We search for the strain along [001] under uniaxial stress that gives Zn2GeSnO6 (C2/m) a volume per atom of 11.45 Å³ within 0.02 Å³. The volume per atom is calculated with PET-MAD-S 1.6 in UPET 0.3.1. Only the settings -2, -1, 0, +1 and +2 % are available for calculation.

A first calculation at +1 % gives 11.41 Å³. The last result was too low. The relevant physical fact is that stretching a crystal usually gives it more volume. Accordingly, +2 % was chosen next. This run gave 11.50 Å³. The search ends without a setting that meets the tolerance. The two neighbouring settings +1 % and +2 % bracket the target of 11.45 Å³. Their results both lie outside the tolerance. The closest result is 11.41 Å³, obtained with +1 %. Interpolating linearly between them gives about +1.4 %.